We look among 12 crystals of three elements for one with an elastic constant C12 of 101.14 GPa, within 6.00 GPa. The elastic constant C12 is calculated for one candidate at a time, with MACE-MPA-0 in MACE. For each candidate, the volume per atom is known from earlier calculations. The values are as follows.

| candidate | structure | volume per atom (Å³) |
|---|---|---|
| Mo2AsP | P-6m2 | 14.921 |
| MnCo2Pb | Heusler | 14.496 |
| CoRuSi4 | I4_1/amd | 13.983 |
| Na2SeO | P31m | 20.298 |
| ErNbC2 | R-3m | 13.118 |
| CoNiS2 | P-3m1 | 13.077 |
| BaAgBi | P6_3/mmc | 33.645 |
| Mn2CoNi2 | I4mm | 10.953 |
| GaIn3Sb4 | R3m | 34.536 |
| Ni2PdPt | R3m | 13.493 |
| Ni4Cu5Pt | P4/mmm | 11.923 |
| BaSnO3 | cubic perovskite | 14.650 |

For crystals of three elements, volume per atom and elastic constant C12 mostly move in opposite directions in earlier results. A larger volume per atom therefore suggests a lower elastic constant C12.

A first calculation, for CoRuSi4, gives 1889.25 GPa. Too high, so a crystal with a larger volume per atom is tried: GaIn3Sb4, at 34.536 Å³, which gives 29.42 GPa. Linear estimate: a volume per atom of about 33.743 Å³. Nearest remaining candidate: BaAgBi, at 33.645 Å³. Result: 23.88 GPa. BaAgBi breaks the rule of thumb. Its result lies further from the target. Other factors besides volume per atom matter. The search continues. Since the value is too low, we try Na2SeO. Its volume per atom of 20.298 Å³ is smaller. The result is 7.66 GPa. The result for Na2SeO moved away from the target, against the rule of thumb. So volume per atom is not all that counts. The search goes on. Since the value is too low, we try Mo2AsP. Its volume per atom of 14.921 Å³ is smaller. The result is 101.86 GPa. With 101.86 GPa, Mo2AsP meets the target.